Which of 14 crystals of space group P3m1 that contain carbon has a formation energy of 1.3371 eV/atom, within 0.0600 eV/atom? Candidates were calculated one at a time with rev-vdW-DF2 in CP2K. Values of the volume per atom from earlier calculations are given below for all candidates.

```
candidate    volume per atom (Å³)
GePb5C4                      22.4
TiSiC2                       11.8
GePb6C5                      21.9
ZrSiC2                       13.4
HfSiC2                       13.1
HfNbCN                       11.4
HfSi3SnC3                    14.3
Si9Ge2C                      19.3
Ge2Pb5C5                     19.9
Si5Ge2C3                     14.2
Si3Ge2Sn3C4                  17.2
NbSi5Ge3C3                   15.2
ZrSi2Te8C                    56.7
Ge2Sn5C3                     21.8
```

Among crystals of space group P3m1 that contain carbon, earlier results had shown that the formation energy was mostly higher where the volume per atom was larger. The candidates were picked with this in mind.

The search began with HfSi3SnC3, which gave 0.2130 eV/atom. The result was too low. Next came GePb6C5, with a larger volume per atom of 21.9 Å³, which gave 1.3241 eV/atom. This was the crystal that was sought, and the search stopped after two runs.